# Target density among crystals that contain selenium

The search covers 10 crystals that contain selenium. Density is calculated successively with PET-MAD-S 1.6 in UPET until a value within 0.1 g/cm³ of 4.9 g/cm³ is found. The candidates and their known mean atomic mass:

| candidate | structure | mean atomic mass (u) |
|---|---|---|
| SnPbSe2 | R-3m | 120.96 |
| AlGaSe3 | C2/m | 66.72 |
| ScSe | NiAs type | 61.96 |
| Sb2Se8I | I422 | 91.11 |
| Li2MoGeSe6 | R-3 | 65.63 |
| Cu2GePbSe4 | I-4 | 90.35 |
| Pb6SeS5 | P-6m2 | 123.54 |
| Mg6Se5S | Cm | 47.73 |
| SnPb4SeS4 | Imm2 | 115.47 |
| VCu3Se2S2 | Cmm2 | 57.96 |

In earlier results for crystals that contain selenium, mean atomic mass and density mostly rise together: a higher mean atomic mass means a higher density. This informs which candidate is tried.

Candidate 1: VCu3Se2S2, result 4.6 g/cm³.

Since the value is below the target, Li2MoGeSe6 is chosen for its higher mean atomic mass (65.63 u). Result: 5.4 g/cm³.

Fitting a straight line to the last two points gives a mean atomic mass of about 60.84 u. ScSe, at 61.96 u, is the nearest match left. It yields 5.0 g/cm³.

The crystal sought has been found, after three runs.